I am searching 8 crystals that contain aluminium for a bulk modulus of 60.6 GPa, within 3.0 GPa, calculating one candidate at a time with PW91 in GPAW. I collected the formation energy of the candidates from earlier calculations:

```
candidate   structure  formation energy (eV/atom)
Al3Rh      Cu3Au type                       -0.48
AlGaSbP          Pmm2                       -0.30
LuAl3      Cu3Au type                       -0.42
GaAl3As4        P-43m                       -0.48
ScAlN2         P4/mmm                       -1.43
Ga3AlAs4        P-43m                       -0.39
AlSb         wurtzite                       -0.21
LiAl3      Cu3Au type                       -0.12
```

Among crystals that contain aluminium, a higher formation energy has mostly gone with a lower bulk modulus in earlier results, so I let that guide the choice.

First run: Al3Rh, with a bulk modulus of 134.0 GPa. Too high. I moved to LiAl3, whose formation energy is higher (-0.12 eV/atom), and got 62.3 GPa. Close enough to 60.6 GPa. This is the one.